Calculations with PBEsol, carried out in CP2K 2026.2, were used to determine the biaxial strain in the (100) plane at which the minimum direct gap of SiGe (C2/m) equals 0.616 eV within 0.020 eV. Structural relaxation was carried out separately, with PBE, before the properties were computed. Results exist for the settings -1.5, -0.75, 0, +0.75 and +1.5 % only. Intermediate settings were not computed.

A first calculation at 0 % gives 0.552 eV. The value is lower than required. A second run, at +1.5 %, is needed to see which way it changes, and it gives 0.306 eV.

The direction of the last step was wrong, so -0.75 % is tried next, with a result of 0.609 eV. As the result falls within the tolerance, the search is complete.